From 15 films that contain zinc, find one with an electron affinity of 4.06 eV, to within 0.05 eV. Candidates are calculated singly with PBE in SIESTA. The band gap of each candidate is known from earlier calculations:

```
candidate           crystal structure                     film  band gap (eV)
ZnSiN2(11-20)                    P3m1                    7.7 Å            1.1
MgZn3O4(010)                       Cm                    8.2 Å            1.8
BaZn2As2(101)                  I4/mmm                   11.7 Å            0.6
ZnCdSeS(11-20)                   P3m1                    6.2 Å            2.3
MgZnCdO3(11-20)                  P3m1                    7.8 Å            1.0
MgZn3CdHgO6(10-10)                  –  10 Å, Hg at the surface            1.3
MgZn4S5(11-20)                    R3m                    7.8 Å            2.9
MgZn2CdS4(11-20)                 P3m1                    7.9 Å            2.6
MgZn3Cd2O6(100)                    C2                    5.1 Å            1.4
ZnCdO2(010)                    Pmc2_1                    6.1 Å            1.1
ZnSnSbAs(110)                       –   9 Å, As at the surface            0.2
MgZn3Te2S2(11-20)                P3m1                    8.3 Å            2.2
ZnS(110)                  zinc blende                    7.7 Å            2.7
ZnCd2Se2S(010)                     Cm                    8.4 Å            1.8
Zn3Cd2Te2S3(11-20)                R3m                    4.2 Å            2.7
```

For films that contain zinc, earlier results suggest that a larger band gap mostly comes with a smaller electron affinity. The candidates are picked with this in mind.

The search begins with ZnCdSeS(11-20), which gives 3.65 eV.

To bring the value up, MgZn3Cd2O6(100) is taken next, since its band gap is smaller (1.4 eV). The result is 3.97 eV.

That is too low, so a crystal with a smaller band gap comes next: ZnSiN2(11-20), with a band gap of 1.1 eV. It gives 4.03 eV.

Since this result meets the target within the tolerance, this crystal is the answer.